**Finding the right pressure for a chosen lattice parameter a in Ba2ZrTiO6 (P4/mmm)**

The goal is a lattice parameter a of 4.0482 Å for Ba2ZrTiO6 (P4/mmm), give or take 0.0030 Å. The question is what pressure gets there. We use PBEsol calculations in VASP to find out. Runs were possible at a fixed set of settings only. These were 0, 2, 4, 6 and 8 GPa.

The first run is at 0 GPa. It gives 4.1055 Å. The search tries 4 GPa next and gets 4.0744 Å. The reason for this choice is simple. The value was too high, and pressure usually shortens the lattice parameters. Fitting a straight line to the last two runs gives about 7.4 GPa. So the next run is at 8 GPa. It gives 4.0464 Å. That meets the target of 4.0482 Å, so the search is over.